**Screening crystals of three elements for a chosen band gap**

The problem is to find which of 11 crystals of three elements has a band gap of 2.041 eV, within 0.080 eV. The band gap is calculated with PBE in SIESTA, for one candidate at a time. The mean nearest-neighbour distance of each candidate is known from earlier calculations and is listed in the following table.

| candidate | mean nearest-neighbour distance (Å) |
|---|---|
| ZrTaSi4 (Pmma) | 2.5656 |
| Na2MoO4 (spinel) | 1.9765 |
| ZnGeN2 (R-3m) | 2.1141 |
| Zn3Cd5Te8 (Cm) | 2.7758 |
| Al4Sb3As (P3m1) | 2.6248 |
| La2Ru2I (P6_3/mmc) | 2.9799 |
| Ni2BiSb (P-6m2) | 2.6057 |
| Li2TiO3 (Immm) | 1.9922 |
| GaInP2 (Cm) | 2.4492 |
| Al2SbP (R3m) | 2.4810 |
| Rb2PtS2 (Immm) | 2.8067 |

For crystals of three elements, earlier results indicate that the band gap is mostly smaller where the mean nearest-neighbour distance is larger. The choice of candidate is guided accordingly. We begin with La2Ru2I, for which the calculation gives 0.000 eV. As the result is too low, we proceed to GaInP2, whose mean nearest-neighbour distance of 2.4492 Å is smaller. The calculation gives 0.843 eV. The value lies below the target, which points to a crystal with a smaller mean nearest-neighbour distance. For ZnGeN2, with 2.1141 Å, the result is 0.577 eV. The rule of thumb fails for ZnGeN2, whose result lies further from the target. Other factors besides the mean nearest-neighbour distance must play a part. We continue the search. As the result is too low, we proceed to Na2MoO4, whose mean nearest-neighbour distance of 1.9765 Å is smaller. The calculation gives 4.170 eV. A linear estimate from the last two results places the target near a mean nearest-neighbour distance of 2.0580 Å. The closest remaining candidate is Li2TiO3, with 1.9922 Å. It yields 2.086 eV. The value is within the tolerance of the target, and this crystal is the one sought.